Using PBE in CP2K 2026.2, I searched for the biaxial strain in the (11-20) plane at which the volume per atom of Ni5Te8 (P-3m1) equals 22.4 Å³, within a tolerance of 0.1 Å³. Please keep in mind that the runs are restricted to -0.8, 0, +0.8 and +1.6 %.

The calculation at 0 %, the first of the series, gave 22.6 Å³. It is known that stretching a crystal usually gives it more volume. As the value was too high, the next run used -0.8 %, and the result was 22.3 Å³.

With this result the target is met within the tolerance, after two runs. Between the runs, exactly 22.4 Å³ would lie at about -0.533 %, by interpolation.